Which of 13 films with (110) faces had a surface energy of 0.590 J/m², to within 0.080 J/m², was determined by calculating one candidate at a time with PBEsol in GPAW 26.7.0. Earlier calculations had already given the mean nearest-neighbour distance of every candidate. These values were as follows.

```
candidate     crystal structure    film  mean nearest-neighbour distance (Å)
TaAs(110)                I4_1md   7.3 Å                                2.533
ZrO2(110)              I4_1/amd   5.6 Å                                1.954
Al2Cu(110)         antifluorite   8.1 Å                                2.484
InCuSe2(110)              I-42d  10.2 Å                                2.416
MnNi2Sb(110)            Heusler   6.3 Å                                2.520
AuSn(110)                P4/mmm   9.7 Å                                2.947
AlPt(110)             CsCl type   4.3 Å                                2.605
CsKSe(110)         half-Heusler  14.2 Å                                3.370
Ti2ZnSi(110)               Pmmm   4.5 Å                                2.605
Li3Au(110)                Fm-3m  11.0 Å                                2.643
WMoSi4(110)              P4/mmm   9.0 Å                                2.531
ZnO(110)            zinc blende   9.7 Å                                1.921
FeNiB(110)                 Fmmm   7.1 Å                                2.035
```

For films with (110) faces, earlier results showed that the surface energy was mostly lower where the mean nearest-neighbour distance was larger. The search made use of this.

The search started with FeNiB(110), for which the result was 2.755 J/m². The value lay above the target. AuSn(110), with a larger mean nearest-neighbour distance of 2.947 Å, was calculated next and gave 0.489 J/m². This was too low, so a crystal with a smaller mean nearest-neighbour distance came next: Li3Au(110), with 2.643 Å. It gave 0.726 J/m². The search ended without a match. From the results so far and the rule that guided the search, the wanted crystal was expected to have a mean nearest-neighbour distance between 2.643 Å and 2.947 Å, but none of the untried candidates fell in that range. The closest result was that of AuSn(110), at 0.489 J/m².